Search over share of As replaced by P for a target density in ThAsTe (P4/nmm)

Using the unnamed code with r2SCAN+SOC, we look for the share of As replaced by P at which the density of ThAsTe (P4/nmm) comes to 8.119 g/cm³, to within 0.030 g/cm³. Sampling is restricted to 0, 25, 50, 75 and 100 %, with nothing in between.

With 75 % as the starting point, the value is 8.267 g/cm³.

That is too high, and one run does not show which way to go, so a second run follows at 50 %. It gives 8.418 g/cm³.

Drawing a straight line through the last two points puts the target near 100 %, so 100 % comes next and gives 8.122 g/cm³.

The target of 8.119 g/cm³ is met within the tolerance, and the search is complete after three runs.

Run log, in chronological order:

| share replaced (%) | density (g/cm³) |
|---|---|
| 75 | 8.267 |
| 50 | 8.418 |
| 100 | 8.122 |